Which biaxial strain in the (0001) plane gives Ga3AlAs4 (P3m1) a band gap of 0.418 eV, within 0.006 eV? Calculations with optB88-vdW in CP2K settle this. The crystal structures used here are relaxed beforehand with PBEsol. We can run the calculations only at 0, +0.5, +1 and +1.5 %.

We begin with 0 %, which gives 0.498 eV. We begin at the edge of the range and get a value that is too high. This leaves one direction open, so we continue with +0.5 % and obtain 0.461 eV.

A straight line through the last two runs reaches the target at about +1.08 %. The nearest available setting is +1 %, which gives 0.421 eV. This lies within the tolerance, so the search stops here after three runs.